Among 10 single layers, you look for an in-plane Young's modulus of 62.18 N/m, with a tolerance of 4.00 N/m. The calculations run one by one in CP2K with optB88-vdW. The table below lists the mean nearest-neighbour distance of each candidate, taken from earlier calculations.

```
candidate  mean nearest-neighbour distance (Å)
GaTe                                    2.5873
NbS2                                    2.4998
ZnAl2P2I2                               2.4296
TiSnS4                                  2.4867
ZrSnS4                                  2.5794
GeSe                                    2.5842
TaSeS                                   2.5275
SnO2                                    2.1348
IrO2                                    2.0253
PbI2                                    3.2898
```

Among single layers, those with a larger mean nearest-neighbour distance mostly have a lower in-plane Young's modulus in earlier results, and this guides our choice. You start with GeSe, which gives 33.19 N/m. To raise the value, you take TiSnS4, with a smaller mean nearest-neighbour distance (2.4867 Å), and obtain 62.66 N/m. The value is close enough to 62.18 N/m, so this crystal is the answer.